From a set of 10 crystals that contain niobium, a crystal with a density of 6.701 g/cm³ is sought, with a tolerance of 0.400 g/cm³. The density is computed for one candidate at a time using PET-OMAD-S in UPET. For all candidates, the mean atomic mass is available in advance. The values are as follows.

```
candidate	mean atomic mass (u)
TiTa2NbRu4 (Cmmm)	113.37
NbAg2Rh (P4/mmm)	102.89
NbAl10Mo (R-3)	38.22
NbP (I4_1md)	61.94
Nb4C4N (Cm)	48.19
Nb3Au5 (Im-3m)	157.95
TaNbW12 (Cmmm)	177.14
Ti2TaNbC4 (R3m)	52.20
TaNbC2 (Pmm2)	74.47
ZrNb3Al2C2 (P3m1)	55.99
```

The selection of candidates is guided by earlier results for crystals that contain niobium, in which a higher mean atomic mass mostly goes with a higher density.

Starting with NbAl10Mo, the result obtained is 4.087 g/cm³.

Since the result falls short of the target, the next candidate should have a higher mean atomic mass. NbP, at 61.94 u, is selected and yields 6.605 g/cm³.

With this result the search is complete after two runs. The crystal matches 6.701 g/cm³ within the tolerance.